Among 11 films that contain indium, the search looks for a surface energy of 2.05 J/m², within 0.05 J/m². Each candidate is calculated in turn with SevenNet-0+D3(BJ) in SevenNet. For each candidate, the mean nearest-neighbour distance from earlier calculations is as follows.

```
candidate	crystal structure	film	mean nearest-neighbour distance (Å)
CaIn2P2(11-20)	P6_3/mmc	8.0 Å	2.606
ScAlInN3(11-20)	P3m1	4.7 Å	2.038
AlGaIn2O6(11-20)	R-3	10.5 Å	1.940
In2O3(0001)	R-3c	7.4 Å	2.082
GaIn4P5(11-20)	R3m	6.2 Å	2.475
GaInO3(0001)	R-3	4.7 Å	2.011
Ga2InAs3(010)	Imm2	6.1 Å	2.475
InAlN2(110)	I-42d	10.1 Å	1.929
Sc4InN5(010)	Immm	4.6 Å	2.142
InP(110)	zinc blende	6.3 Å	2.534
GaInAsP(11-20)	P3m1	6.1 Å	2.434
```

The choice is guided by earlier results for films that contain indium: where the mean nearest-neighbour distance is larger, the surface energy is mostly lower. The first candidate is GaIn4P5(11-20). Its surface energy comes out at 0.76 J/m². Too low, so next is AlGaIn2O6(11-20), with its smaller mean nearest-neighbour distance (1.940 Å). It comes out at 1.08 J/m². Too low. Next comes InAlN2(110), with a smaller mean nearest-neighbour distance of 1.929 Å, giving 2.02 J/m². The match to 2.05 J/m² identifies this crystal as the one sought. Three runs were made in all.